# Selecting a crystal from crystals that contain aluminium by its band gap

The question is which of 13 crystals that contain aluminium has a band gap within 0.100 eV of 1.392 eV. Calculations with G0W0@PBE in VASP are made for one candidate after another. Before these calculations, all structures were relaxed with PBEsol.

The table below gives the known mean atomic mass for every candidate.

\begin{tabular}{lrr}
\hline
candidate & structure & mean atomic mass (u) \\
\hline
Al2Ga2As3P & Cm & 56.14 \\
AlGaIn2As4 & Pmm2 & 78.25 \\
AlGaCu2O4 & P2/m & 35.97 \\
AlB3N4 & Pm & 14.43 \\
AlGaO3 & R-3 & 28.94 \\
Al2In2SbP3 & Amm2 & 62.29 \\
Al2Ga4AsP5 & Pmm2 & 46.89 \\
Ga3AlAs4 & P3m1 & 66.98 \\
SrHfAl2O6 & P4/mmm & 41.61 \\
Al3SbAsP & Cm & 51.43 \\
Al4GaInP6 & P3m1 & 39.86 \\
Al2GaInN4 & Pm & 36.82 \\
LaAlSe3 & I-4m2 & 80.56 \\
\hline
\end{tabular}

For crystals that contain aluminium, earlier results link mean atomic mass and band gap. Those with a higher mean atomic mass mostly have a smaller band gap. This relation guides the choice. SrHfAl2O6 is calculated first. The result is 3.635 eV. Since the result lies above the target, a crystal with a higher mean atomic mass is taken next: Ga3AlAs4, at 66.98 u, which gives 1.342 eV. This value is within the tolerance. The search thus ends after two runs with this crystal.